**Target formation energy: a search among crystals that contain cobalt**

Which of 9 crystals that contain cobalt has a formation energy of -0.463 eV/atom, within 0.040 eV/atom? The formation energy is calculated for one candidate at a time, with PBEsol in the unnamed code.

The following table gives the mean nearest-neighbour distance of each candidate. All values come from earlier calculations.

| candidate | structure | mean nearest-neighbour distance (Å) |
|---|---|---|
| In2Co3Pd3Bi2 | Pmm2 | 2.53 |
| Co3Ru2Si10 | R-3m | 2.32 |
| Fe3Co10Pt | P3m1 | 2.45 |
| Fe2CoGe | F-43m | 2.44 |
| Al5Co | P2/m | 2.59 |
| CoPtF6 | R-3 | 1.97 |
| Hf2CoNiPt2Si4 | Cm | 2.41 |
| Co9Pd5 | P3m1 | 2.49 |
| Co3Mo3Si2GeSn | Pm | 2.33 |

The search relies on earlier results for crystals that contain cobalt. In these, the formation energy is mostly higher where the mean nearest-neighbour distance is larger. Fe2CoGe is calculated first. It gives -0.196 eV/atom. The result is above the target. Co3Mo3Si2GeSn has a smaller mean nearest-neighbour distance (2.33 Å) and is tried next. It gives -0.151 eV/atom. Co3Mo3Si2GeSn went the wrong way. So the mean nearest-neighbour distance alone does not decide the result. The search continues. As the result is too high, the search moves to a smaller mean nearest-neighbour distance and takes Co3Ru2Si10 (2.32 Å), which comes out at -0.478 eV/atom. This is the crystal the search was for. The search ends.